**Finding the right share of P replaced by As for a target lattice parameter a of Al3GaB2P6 (Cm)**

At what share of P replaced by As is the lattice parameter a of Al3GaB2P6 (Cm) equal to 14.17 Å, within 0.03 Å? We settle this with PET-OMat-S calculations in UPET. In this set of calculations, runs are possible at 0, 16.7, 66.7, 83.3 and 100 % and nowhere in between.

Our first calculation is at 83.3 %, and it gives 14.24 Å. Too high so far. A second run at 16.7 %, to learn the direction, gives 13.81 Å.

The last two runs, joined by a straight line, point to roughly 72 %. We take 66.7 %, the nearest option, which gives 14.17 Å. This is within the tolerance, and no further runs are needed.